Which of 13 crystals that contain arsenic has a density of 4.6 g/cm³, to within 0.1 g/cm³? The density is obtained candidate by candidate from PBEsol calculations in VASP. The mean atomic mass of each candidate is already known and is listed below.

| candidate | structure | mean atomic mass (u) |
|---|---|---|
| Al4GaSb4As | Cm | 74.0 |
| AlGa2As2N | Cm | 55.0 |
| BaSrPt2AsP | P3m1 | 120.2 |
| In4BSb4As | R-3m | 103.2 |
| AlGa2In3As6 | Cm | 80.0 |
| Al3Ga3As4N2 | P3m1 | 51.5 |
| K2Hg2SbAs | P-6m2 | 112.7 |
| Al6As5P | Pm | 47.3 |
| Ga3SbAs2P2 | Cm | 67.8 |
| Al8SbAsP6 | R3m | 37.4 |
| Al2Ga5Sb3As4 | R3m | 76.3 |
| In6SbAs5 | P3m1 | 98.8 |
| V3Al3As8 | R3 | 59.5 |

For crystals that contain arsenic, previous results show a higher density in most cases where the mean atomic mass is higher. This relation directs the search.

Calculated first, K2Hg2SbAs has a density of 5.9 g/cm³.

The value lies above the target. The search therefore moves to AlGa2In3As6, with a lower mean atomic mass of 80.0 u, and obtains 5.2 g/cm³.

By a linear estimate, the target corresponds to a mean atomic mass of about 52.0 u. Al3Ga3As4N2, whose mean atomic mass of 51.5 u is nearest among the remaining candidates, yields 4.6 g/cm³.

With its result inside the tolerance, this crystal is the one sought, and no further candidates are examined.